This part of the data set asks which of 11 crystals of space group P4/mmm that contain ruthenium has an elastic constant C44 of 161.36 GPa, within 3.00 GPa. The elastic constant C44 is calculated for one candidate at a time with MACE-MPA-0 in MACE 0.3.16. Earlier calculations give the formation energy for every candidate, as shown in the following table.

```
candidate   formation energy (eV/atom)
Co2PdRuSi8                      -0.372
Co2PtRuSi8                      -0.419
CoRuMo2                          0.073
Ti2TaNbRu4                      -0.528
Co2NiRuSi8                      -0.420
BaRu2PbO6                       -1.462
CoRuSn4                         -0.095
NbCoRu2                         -0.106
Fe2CoRu                          0.078
Co2RhRu                          0.133
HfRu2Ge                         -0.558
```

The choice of candidates is guided by earlier results for crystals of space group P4/mmm that contain ruthenium. In these, a higher formation energy has mostly come with a higher elastic constant C44.

Co2PtRuSi8 is calculated first, with a result of 59.66 GPa. That is below the target. The next candidate therefore has a higher formation energy: Co2RhRu, at 0.133 eV/atom, which gives 159.29 GPa. With this result the search is complete. It took two runs in total.